Finding the strain along [111] under uniaxial stress at which ZnGa2O4 (spinel) reaches a set minimum direct gap

Sought is the strain along [111] under uniaxial stress that brings the minimum direct gap of ZnGa2O4 (spinel) to 2.68 eV, to within 0.01 eV, as calculated with PBE in FLEUR MaX-R8.1. All structures come from an earlier relaxation with PBEsol, a different method. At settings other than 0, +1.2, +2.4 and +3.6 %, no runs are possible.

To begin, 0 % is tried, giving 2.77 eV. Result of the first run: too high, at an extreme setting. That leaves the settings on one side only. Next: +2.4 %, which gives 2.59 eV.

The straight line through the last two points meets the target near +1.2 %. Next, then, is +1.2 %, with 2.68 eV. Since this lies within the tolerance of the target value, no further runs are needed.